This memo records a search for the thickness of a film with (11-20) faces at which TaSiC2 (P3m1) has a mean nearest-neighbour distance of 1.910 Å, within 0.001 Å, using PBEsol in VASP. Calculations can be carried out for 4.8, 6.4, 8 and 9.6 Å only, and at no other setting.

Run 1 at 6.4 Å: 1.890 Å. Since the result falls short of the target and a single point gives no direction, a probe at 4.8 Å follows. It returns 1.886 Å.

The last step went in the wrong direction. The next run is at 9.6 Å, on the other side. It gives 1.910 Å. 1.910 Å at 9.6 Å is within tolerance. The search is complete.